For GaAlSb2 (R3m), a volume per atom of 30.13 Å³ is targeted, with a tolerance of 0.03 Å³. The biaxial strain in the (0001) plane is varied, and each setting is calculated with PBE+D3 in CP2K. Each calculation must use one of the settings 0, +0.5, +1 and +1.5 %. Settings outside this list are not available.

Starting at 0 %, the calculation returns 29.70 Å³. It is known that stretching a crystal usually gives it more volume. With the current value too low, this fixes the side on which the next setting lies. The run at +1 % gave 30.14 Å³.

This value is within the tolerance. The search ends after two runs. Between the runs, the value 30.13 Å³ is crossed at about +0.977 %, according to interpolation.